Target strain normal to the plane for Mn2P2O7 (P2_1/c): search over biaxial strain in the (001) plane

The biaxial strain in the (001) plane is sought at which Mn2P2O7 (P2_1/c) has a strain normal to the plane of -1.38 %, to within 0.20 %. The strain normal to the plane is calculated with LDA using VASP. Runs can be performed at -1.6, -0.8, +0.8 and +1.6 %, and at no other setting.

Run 1 is made at -0.8 % and gives 1.03 %.

It is known that a crystal that is stretched in a plane usually gets thinner across it. As the value was too high, the search moved to +0.8 %, and the result was -0.94 %.

The result approached the target without reaching it. The next run, at +1.6 %, continues in that direction and gives -1.88 %.

Neither +0.8 % nor +1.6 % gives a result within the tolerance of the target value, although the target of -1.38 % lies between their results and no setting lies between them. The best available result is -0.94 %, at +0.8 %. By linear interpolation, the target would be reached near +1.17 %.